Picking out a crystal of wanted band gap from crystals of four elements

Among 15 crystals of four elements, we look for a band gap of 5.954 eV within 0.200 eV. Candidates are run one after another with HSE03 in VASP 6.6.1. Structural relaxation was done separately, with PBEsol. For guidance, the known mean atomic mass of every candidate is listed here.

```
candidate     structure  mean atomic mass (u)
Cs2AgBiBr6       P4/mmm                106.21
Mg2HgSeS2          P3m1                 65.38
YSc4InN6           P4mm                 38.97
MnCdAg2Cl6           R3                 59.58
AlInCu2O4         P-3m1                 41.61
W2MoTeO12            P1                 48.95
Ge6Te2Se3S           Cm                 80.00
La2ScAlO6           R-3                 44.58
Zn2In2CdO6          R3m                 51.71
ScAlGaN3           P3m1                 30.61
Hf2TiSiO8         I-4m2                 46.74
Ba3Na3BiP2          P-6                 83.54
Al3Ga2Sb2As3        R3m                 68.87
Ba2TaRuO6        P4/mmm                 65.27
Sc2AlGaO6            R3                 28.26
```

Earlier results for crystals of four elements show that those with a higher mean atomic mass mostly have a smaller band gap. This guides the choice of candidates. The first candidate is Cs2AgBiBr6, with a band gap of 0.000 eV. The value lies below the target. Next is La2ScAlO6, whose mean atomic mass of 44.58 u is lower, and it gives 5.953 eV. With this result, the crystal that was looked for is found after two runs.